The question is which of these 12 crystals that contain nickel has a Debye temperature of 481.5 K, within 10.0 K. The Debye temperature is calculated with PET-OMat-S in UPET 0.3.1, one candidate at a time. The table lists the mean nearest-neighbour distance for each candidate, as obtained in earlier calculations.

| candidate | structure | mean nearest-neighbour distance (Å) |
|---|---|---|
| Ni2CuAg3Sn2 | Pm | 2.7048 |
| In4NiCu | P4/mmm | 2.7097 |
| Ni7W | Fm-3m | 2.5241 |
| TiNi4Mo | F-43m | 2.4925 |
| Al2NiRu | P4/mmm | 2.5562 |
| MnFeNiPd | Pmm2 | 2.5706 |
| Co2NiSn2S2 | C2/m | 2.3179 |
| ZrHfNiP | P2_1/m | 2.4945 |
| Fe3CoNi5Pt3 | Pmm2 | 2.5877 |
| Ni3Sn2Sb2 | Cm | 2.5964 |
| NiCu2 | fluorite | 2.3654 |
| Co3NiPd2O6 | C2/m | 1.9249 |

Earlier results for crystals that contain nickel show that those with a larger mean nearest-neighbour distance mostly have a lower Debye temperature. That guides the choice of the next candidate.

1. The search begins with Fe3CoNi5Pt3, which gives 390.2 K.
2. To bring the value up, the next candidate has a smaller mean nearest-neighbour distance: NiCu2 (2.3654 Å). The result is 233.3 K.
3. This run on NiCu2 did not follow the expected trend, so the mean nearest-neighbour distance is not the only thing that counts. The search continues. To bring the value up, the next candidate has a smaller mean nearest-neighbour distance: Co3NiPd2O6 (1.9249 Å). The result is 480.4 K.

This is close enough to 481.5 K, and the search ends here after three runs.